From a pool of 13 crystals of space group P-1, one candidate at a time is calculated with HSE06@PBE in GPAW, with the goal of finding a band gap of 3.506 eV to within 0.300 eV. The calculations employ structures relaxed in advance with PBEsol.

The candidates and their known values of the mean atomic mass are given in the following table.

```
candidate  mean atomic mass (u)
Ba2LaRuO6                    61
KTlAs2F12                    39
SiGeSn2O8                    39
RuP4                         45
La3GeI5                     125
LaBN2                        44
Al2SiO5                      20
LiBeBO3                      12
KLi4NbO5                     22
KNaGa2O4                     33
LaB2ClO4                     32
Tl2SnSe3                    127
SrCaMg2O8                    25
```

In the case of crystals of space group P-1, earlier work shows that a higher mean atomic mass is largely associated with a smaller band gap, and the search is steered accordingly. We begin with Al2SiO5, for which the band gap is 7.605 eV. The result is above the target, so Ba2LaRuO6, with a higher mean atomic mass of 61 u, is calculated next and gives 2.148 eV. From a linear estimate through the last two points, the target should lie at a mean atomic mass of approximately 51 u. We therefore calculate RuP4 (45 u), the nearest remaining candidate, obtaining 1.947 eV. For RuP4, the value departed from the target rather than approaching it, which shows that the mean atomic mass is not the sole factor. Further candidates are considered. Since the result lies below the target, the next candidate should have a lower mean atomic mass. The choice is KLi4NbO5 (22 u), giving 6.050 eV. With the value too high, a higher mean atomic mass is sought, and LaBN2 (44 u) is selected. It returns 3.444 eV. This crystal thus satisfies the target, and the search ends after five runs in total.